Question: which of 15 crystals that contain sulfur has a band gap of 1.0 eV, within 0.1 eV? The band gap is calculated for one candidate at a time with PBEsol in FLEUR. The structures used here were first relaxed with r2SCAN.

Each candidate's mean atomic mass is already available:

| candidate | mean atomic mass (u) |
|---|---|
| Hg2SeS (R-3m) | 128.1 |
| Sn3Te2S (I4/mmm) | 107.2 |
| PtS (P4_2/mmc) | 113.6 |
| Cu2S (P4_32_12) | 53.1 |
| NbS (WC type) | 62.5 |
| ScAgS2 (P3m1) | 54.2 |
| CoAsS (Pca2_1) | 55.3 |
| Hg4TeSe2S (P4/mmm) | 140.0 |
| Pt2WSnS8 (C2/m) | 79.1 |
| RuS2 (Pa-3) | 55.1 |
| Cd3Se2S (Immm) | 87.9 |
| AlCuSeS (Pmm2) | 50.4 |
| MgCdSnS3 (P3m1) | 58.6 |
| Mg2SeS (R-3m) | 39.9 |
| CsPt2S3 (R-3m) | 103.2 |

Among crystals that contain sulfur, those with a higher mean atomic mass have mostly had a smaller band gap in earlier results. The choice follows this trend.

Starting with Cd3Se2S, the band gap comes out as 0.0 eV. Being below the target, this result points to a crystal with a lower mean atomic mass. AlCuSeS, whose mean atomic mass is 50.4 u, gives 1.0 eV. This crystal is the one sought. Search complete.